The lattice parameter c of Si3Ge3N8 (P-6) depends on the pressure. We look for the pressure at which it equals 2.9407 Å, within 0.0040 Å. All runs use PBE in VASP. The allowed settings are 0, 5, 10, 15 and 20 GPa, and no others.

At 0 GPa, the calculation gives 3.0147 Å.

We have a value that is too high. It is known that pressure usually shortens the lattice parameters. That points the search toward 10 GPa. With 10 GPa we obtain 2.9739 Å.

A linear estimate from the last two runs gives about 18.1 GPa. The nearest setting we can use is 20 GPa. There the value is 2.9398 Å.

That is close enough to 2.9407 Å. No further run is needed.